We search for the pressure that brings the lattice parameter a of Si4SnC5 (I-4m2) to 3.101 Å within 0.003 Å, using PBEsol in the unnamed code. We can run calculations only at 0, 5, 10 and 15 GPa.

The first run, at 0 GPa, gives 3.169 Å. The current result is too high, and pressure usually shortens the lattice parameters. The search therefore tries 5 GPa next and obtains 3.144 Å. The linear estimate from the last two runs puts the target near 13.6 GPa. We run the closest setting, 15 GPa, and get 3.102 Å. This is close enough to 3.101 Å to meet the tolerance, so no further runs follow.